## A search among crystals with the rock-salt structure for a prescribed minimum direct gap

Which of 11 crystals with the rock-salt structure has a minimum direct gap of 5.8 eV, within 0.2 eV? The candidates are calculated one by one with WC in FLEUR MaX-R8.1. The calculations were performed on structures relaxed beforehand with r2SCAN. The known mean atomic masses of the candidates are listed in the table below.

| candidate | mean atomic mass (u) |
|---|---|
| CsF | 76 |
| LiBr | 43 |
| CaO | 28 |
| BN | 12 |
| NaF | 21 |
| ZnO | 41 |
| PbSe | 143 |
| PbS | 120 |
| NaCl | 29 |
| KCl | 37 |
| MgO | 20 |

Among crystals with the rock-salt structure, a higher mean atomic mass has mostly gone with a smaller minimum direct gap in earlier results, and the search makes use of this.

1. The search begins with CaO, which gives 3.9 eV.
2. Since the value is too low, a candidate with a lower mean atomic mass follows, namely MgO with 20 u. The calculation gives 4.8 eV.
3. The result lies below the target. Moving to a lower mean atomic mass, the next candidate is BN, at 12 u, and it gives 5.8 eV.

Having reached the target after three runs, the search ends with this crystal.